Which of 12 crystals that contain yttrium has a formation energy of −2.709 eV/atom, within 0.100 eV/atom? To answer this, we calculate the formation energy with PBE in VASP, one candidate at a time. Each candidate's volume per atom has been calculated before, and the values are summarised below.

| candidate | structure | volume per atom (Å³) |
|---|---|---|
| YAl2BiO6 | R32 | 10.73 |
| YAgSO | I-4m2 | 18.31 |
| YScSi2O7 | C2 | 12.48 |
| LaY3Al4O12 | Im-3m | 10.44 |
| YNb | WC type | 23.57 |
| YMg2VO6 | Cc | 12.71 |
| Y11In9Co4 | Cmmm | 23.73 |
| YFeBi2O6 | R3 | 14.60 |
| YSc4AlN6 | Cm | 11.67 |
| Y2SO2 | P-3m1 | 16.59 |
| YAl2P | P6_222 | 20.77 |
| Y2CoNi2P5 | Ibam | 14.84 |

The choice is guided by earlier results for crystals that contain yttrium. In these, a larger volume per atom mostly comes with a higher formation energy.

The search starts with YAl2P, which gives −0.348 eV/atom.

This is too high, so a crystal with a smaller volume per atom comes next: YSc4AlN6, with 11.67 Å³. It gives −1.660 eV/atom.

Too high. LaY3Al4O12, with a smaller volume per atom of 10.44 Å³, comes next. It yields −3.228 eV/atom.

Joining the last two results with a straight line points to a volume per atom near 10.85 Å³. The closest remaining candidate is YAl2BiO6, at 10.73 Å³, which yields −2.677 eV/atom.

Since the result lies within the tolerance of the target, this is the crystal we were searching for.